The question here is which biaxial strain in the (001) plane brings the maximum zone-centre phonon frequency without LO shift of Y2ScInN4 (P2/m) to 572.0 cm⁻¹ within 1.0 cm⁻¹, and we address it with PBEsol in VASP 6.6.1. Because the runs could be performed only at -2.4, -1.6, -0.8 and 0 %, the search for the wanted value is restricted to these settings.

We begin at -0.8 %, which yields 581.2 cm⁻¹.

This is too high, and a single run does not show which way to go, so a second run is made at -1.6 %. It gives 590.4 cm⁻¹.

A linear estimate from the last two runs points to about 0.00 %, so we run at 0 %, the closest available setting, and obtain 572.6 cm⁻¹.

The value is therefore acceptable, and the search concludes after three runs in total.